The question is which of 9 crystals that contain scandium reaches an effective electron mass of 0.333 mₑ, to within 0.010 mₑ. Each candidate is calculated in turn using RPBE in GPAW. The crystal structures had been relaxed with PBE before these calculations. Earlier calculations provide the band gap of each candidate, as listed below.

```
candidate       structure  band gap (eV)
Sc2InN3              Immm           1.22
Sc3InO6                Cm           3.55
Li2Sc2SiGe3O12         P1           4.03
Y3Sc2InN6            P3m1           0.60
ScAl2BiO6              R3           3.03
YScAlInN4              Cm           1.52
Sc3Al3Ga2N8          P3m1           2.67
Sc5AlN6              P31m           0.82
Sc2GaN3              Immm           0.93
```

For crystals that contain scandium, earlier results show that a larger band gap mostly goes with a larger effective electron mass, and the choice of candidates followed this trend.

The first candidate is YScAlInN4, and its effective electron mass comes out as 0.438 mₑ.

This is too high, so a crystal with a smaller band gap is next: Y3Sc2InN6, whose band gap is 0.60 eV. It gives 0.329 mₑ.

This crystal meets the target within the tolerance, which ended the search after two runs.